Target: a volume per atom of 28.688 Å³ for AlSb (wurtzite), within 0.200 Å³. Setting: share of Sb replaced by As. Method: PBEsol in VASP. The available settings are limited to 0, 16.7, 66.7, 83.3 and 100 %.

First up is 16.7 %, giving 28.141 Å³.

That is below the target, and a single run does not show which way to move, so a second run is made at 0 %. It gives 29.312 Å³. No setting hits the target. 0 % and 16.7 % are neighbouring settings whose results bracket 28.688 Å³, but neither is within tolerance. The closer one is 16.7 %, at 28.141 Å³, and a straight line between the two results crosses 28.688 Å³ at about 9 %.